## Finding the shear strain between [11-20] and [1-100] that gives GaAlN2 (P3m1) the wanted band gap

The question is at which shear strain between [11-20] and [1-100] the band gap of GaAlN2 (P3m1) reaches 4.986 eV, within 0.010 eV. I answered it with PBE0@PBE calculations in GPAW. The geometries come from an earlier relaxation with LDA. That is not the method behind the values here. I can only run it at 0, +2.25, +4.5 and +6.75 %.

The first run, at 0 %, gives 5.062 eV. My first run sat at the very end of the available settings. Its value came out too high. So the search can only move in one direction. I ran +2.25 % next. The result is 4.982 eV. That is close enough to the target of 4.986 eV, and I stopped there. An interpolation between the runs places exactly 4.986 eV near +2.14 %.